We asked at which biaxial strain in the (001) plane the density of Si3GeO8 (C2) reaches 2.663 g/cm³, to within 0.007 g/cm³, and answered this with PBEsol calculations in VASP 6.6.1. The setting can take only the values -2.25, -1.5, -0.75 and 0 %, and no other values were available for the calculations.

The first run, at −2.25 %, gives 2.806 g/cm³.

At this point the value is too high. It is known that stretching a crystal usually lowers its density. Following this, we chose −0.75 %, which gives 2.717 g/cm³.

A straight line through the last two runs reaches the target at about +0.16 %. The nearest available setting is 0 %, which gives 2.668 g/cm³.

This value is close enough to the target of 2.663 g/cm³, and no further runs are needed.

The following table gives the complete list of runs, kept in the order in which they were done.

| strain (%) | density (g/cm³) |
|---|---|
| −2.25 | 2.806 |
| −0.75 | 2.717 |
| 0 | 2.668 |